A series of HSE06+D3 calculations in VASP 6.6.1 was undertaken to establish the pressure at which the lattice parameter b of CF4 (C2/c) lies within 0.01 Å of 4.09 Å. Only the settings 0, 0.5, 1 and 1.5 GPa are open to calculation in the present work.

The initial run was made at 0 GPa and produced 4.31 Å. The value obtained so far is too high. Since pressure usually shortens the lattice parameters, the next run was made at 0.5 GPa, which gives 4.21 Å.

A straight line through the last two runs reaches the target at about 1.10 GPa. The nearest available setting is 1 GPa, which gave 4.15 Å. On a straight-line estimate through the last two results, the target lies at about 1.50 GPa. The next run was therefore made at 1.5 GPa, the nearest possible setting, and gave 4.09 Å. This value agrees with the target of 4.09 Å within the tolerance, and the search ends here.